Goal: a density of 5.94 g/cm³ (within 0.01 g/cm³) for ZnTe (zinc blende), to be reached by adjusting the biaxial strain in the (110) plane. All runs used bond-order in LAMMPS. Runs were possible only at -1.5, -1, -0.5 and 0 %.

The first run, at -1 %, gave 5.91 g/cm³.

Since the value was too low and stretching a crystal usually lowers its density, the setting was moved to -1.5 %. That run gave 5.94 g/cm³. This result was close enough to the target of 5.94 g/cm³, within the tolerance, and the search was finished.